Here the strain along [010] under uniaxial stress serves as the setting to be tuned. The goal is a density of 9.67 g/cm³ for Co4Ni3Cu (Pmmm), within 0.01 g/cm³, as calculated with LDA in the unnamed code. The calculations are available only at the following settings: -3, -1.5, 0, +1.5 and +3 %.

A first calculation is made at -3 %. It yields 9.79 g/cm³. It is known that stretching a crystal usually lowers its density. With the current value too high, this fixes the side on which the next setting lies. The run at 0 % gave 9.72 g/cm³. Following a straight line through the two latest results, the target should lie near +2.1 %. The run is made at +1.5 % and yields 9.67 g/cm³. This result lies within the tolerance, so the search ends here.